At what biaxial strain in the (0001) plane does the volume per atom of In2AsP (R3m) come to 28.441 Å³, within 0.100 Å³? Calculations with PBE in VASP answer this. The computed data cover only the settings -2.4, -1.2, 0, +1.2 and +2.4 %.

The first run, at -2.4 %, gives 27.050 Å³. The result is too low, and because stretching a crystal usually gives it more volume, the correction points toward 0 %. The run there gives 28.010 Å³. A linear estimate places the target at about +1.1 %. The run at the nearest setting, +1.2 %, yields 28.493 Å³. The result matches the target of 28.441 Å³ within the tolerance, so the search ends after three runs.